**Finding the pressure that gives Li4BrCl3 (R-3m) a chosen band gap**

Using PBE in ABINIT, we look for the pressure that brings the band gap of Li4BrCl3 (R-3m) to 5.45 eV, within 0.02 eV. The answer has to come from a fixed set of settings, because runs are possible only at 0, 2, 4 and 8 GPa.

We begin at 2 GPa, which gives 5.27 eV. The result is below the target. To find the direction, we run at 4 GPa as well, and obtain 5.45 eV. This result meets the target within the tolerance, and the search ends.